# Picking a crystal by its electronic permittivity from crystals of space group I4/mcm

Task: among 10 crystals of space group I4/mcm, find one with an electronic permittivity of 4.890 ± 0.100. Each candidate is calculated separately with PBE in VASP. Previous calculations provide the minimum direct gap for each candidate, shown in the table.

| candidate | minimum direct gap (eV) |
|---|---|
| GaBiO3 | 1.524 |
| LuAlO3 | 4.050 |
| CaTiO3 | 2.256 |
| SrZrO3 | 3.707 |
| SrTiO3 | 1.882 |
| SrHfO3 | 4.125 |
| BaZrO3 | 3.122 |
| LaAlO3 | 3.675 |
| KHF2 | 6.950 |
| PbTiO3 | 1.593 |

Among crystals of space group I4/mcm, a larger minimum direct gap has mostly gone with a lower electronic permittivity in earlier results, and the search uses this. We start with SrHfO3 and obtain 4.369. The value falls short of the target, so the next candidate has a smaller minimum direct gap. LaAlO3, at 3.675 eV, gives 4.714. Since that is too low, BaZrO3, with a smaller minimum direct gap of 3.122 eV, is next. Result: 4.871. It meets the target 4.890, and the search ends with this crystal.